The question now is at which pressure the bulk modulus of CaS (rock salt) reaches 74.38 GPa, to within 0.80 GPa. I answer it with PBEsol calculations in Quantum ESPRESSO. For this question I work with the settings 0, 1, 2, 3 and 4 GPa only, because those are the ones at which a run can be done.

At 0 GPa I obtain 61.81 GPa.
Since the first run sat at the edge of the range and fell short, I can only move in one direction. I take 2 GPa and obtain 69.97 GPa.
The linear estimate from the last two runs is about 3.1 GPa. The nearest setting I can use is 3 GPa, and there I obtain 73.96 GPa.
The result lies within the tolerance of the target, so I am done after three runs.